Exercise: the volume per atom of Al3InO6 (R3) as a function of the biaxial strain in the (0001) plane

For Al3InO6 (R3), we look for the biaxial strain in the (0001) plane at which the volume per atom comes to 10.03 Å³, allowing a deviation of 0.02 Å³. Each run uses MACE-MPA-0 in MACE. Calculations are available only at the following settings: 0, +0.8, +1.6 and +2.4 %.

We begin at 0 % and obtain 9.70 Å³. The value so far is too low. Because stretching a crystal usually gives it more volume, the next setting should lie on the side this indicates, so we try +0.8 %. It gives 9.81 Å³. From a linear estimate based on the last two results, the target lies near +2.40 %. At +2.4 %, the closest setting, the result is 10.03 Å³. We have reached the target of 10.03 Å³ within the tolerance, so we stop.